Tuning the mean nearest-neighbour distance of In2B3As2N3 (R3m) by pressure

I ask at which pressure the mean nearest-neighbour distance of In2B3As2N3 (R3m) reaches 1.836 Å, within 0.001 Å, and answer it with rVV10 calculations in the unnamed plane-wave code. The available settings are limited to 0, 1.5, 3, 4.5 and 6 GPa. No other settings can be run.

Beginning with 0 GPa, I get 1.839 Å. I next try 1.5 GPa, because the current value is too high and pressure usually brings the atoms closer together. The run gives 1.835 Å. The result falls inside the tolerance, and I stop the search at this point.